The question is which of 13 silver-doped crystals has a change in volume per atom of 0.56 %, within 0.10 %. The change in volume per atom is calculated with PET-OMat-S in UPET 0.3.1, one candidate at a time.

The following values of the distance to the site's neighbours were calculated earlier. There is one per candidate.

```json
[
  {"candidate": "AlPt", "crystal structure": "P2_13", "defect": "Ag-doped, cell of 32 atoms", "mean distance to neighbours (Å)": 2.704},
  {"candidate": "ZrNi2", "crystal structure": "cubic Laves", "defect": "Ag-doped, cell of 24 atoms", "mean distance to neighbours (Å)": 2.551},
  {"candidate": "MgZn2CdO4", "crystal structure": "Pm", "defect": "Ag-doped, cell of 32 atoms", "mean distance to neighbours (Å)": 2.260},
  {"candidate": "MgCu2O3", "crystal structure": "Pmmn", "defect": "Ag-doped, cell of 48 atoms", "mean distance to neighbours (Å)": 2.175},
  {"candidate": "AlRu", "crystal structure": "CsCl type", "defect": "Ag-doped, cell of 32 atoms", "mean distance to neighbours (Å)": 2.704},
  {"candidate": "Al4CuIr", "crystal structure": "R-3m", "defect": "Ag-doped, cell of 24 atoms", "mean distance to neighbours (Å)": 2.661},
  {"candidate": "Fe2CoPt", "crystal structure": "Pmm2", "defect": "Ag-doped, cell of 24 atoms", "mean distance to neighbours (Å)": 2.770},
  {"candidate": "AlCu", "crystal structure": "P4/mmm", "defect": "Ag-doped, +1.5% biaxial strain in the (001) plane, cell of 32 atoms", "mean distance to neighbours (Å)": 2.827},
  {"candidate": "SrTi2PbO6", "crystal structure": "I4mm", "defect": "Ag-doped, cell of 40 atoms", "mean distance to neighbours (Å)": 2.673},
  {"candidate": "InTl", "crystal structure": "R-3m", "defect": "Ag-doped, cell of 32 atoms", "mean distance to neighbours (Å)": 3.333},
  {"candidate": "Li2CuO2", "crystal structure": "Immm", "defect": "Ag-doped, cell of 25 atoms", "mean distance to neighbours (Å)": 2.138},
  {"candidate": "Mg4H7F", "crystal structure": "Amm2", "defect": "Ag-doped, cell of 24 atoms", "mean distance to neighbours (Å)": 2.020},
  {"candidate": "CdCuF4", "crystal structure": "I4/mcm", "defect": "Ag-doped, cell of 24 atoms", "mean distance to neighbours (Å)": 2.095}
]
```

Earlier results for silver-doped crystals show a trend. Those with a larger distance to the site's neighbours mostly have a smaller change in volume per atom. This trend guides the choice of candidates.

For Ag-doped InTl, the first candidate, the change in volume per atom is -1.21 %.

This lies below the target. Next is Ag-doped Fe2CoPt, whose distance to the site's neighbours is smaller, at 2.770 Å. Its result is 0.59 %.

This crystal reaches 0.56 % within the tolerance. The search stops here.